### Exercise: tuning the density of Cu4AgAs3S4 (Pm) through the pressure

Our target is a density of 5.039 g/cm³ for Cu4AgAs3S4 (Pm), with a tolerance of 0.040 g/cm³. The quantity to vary is the pressure. Calculations are done with PBE in CP2K 2026.2. The calculations are limited to the settings 0, 2, 4 and 8 GPa.

Step 1: run at 0 GPa. The value is 4.880 g/cm³. We have a value that is too low. It is known that pressure raises the density. That points the search toward 4 GPa. With 4 GPa we obtain 5.323 g/cm³.

From the last two points, a straight line predicts the target at roughly 1.4 GPa. We choose 2 GPa, which is closest. The result is 5.042 g/cm³. That is close enough to 5.039 g/cm³. No further run is needed.